The maximum zone-centre vibration frequency of GaAlP2 (R3m) was to be brought to 418.4 cm⁻¹, within 0.7 cm⁻¹, by choice of the share of Ga replaced by In. The runs used PBEsol in the unnamed plane-wave code. Runs were possible only at the following settings: 0, 33.3, 66.7 and 100 %.

A first run at 0 % gave 439.6 cm⁻¹. With the first run already at the end of the available settings and its result too high, only one side was left to search. The run at 66.7 % followed and gave 419.8 cm⁻¹. Still short of the target after a step in the right direction, the search continued to 100 %. It gave 418.1 cm⁻¹. The value lay within the tolerance, which ended the search. Interpolated between the runs, exactly 418.4 cm⁻¹ would have been reached at about 94.1 %.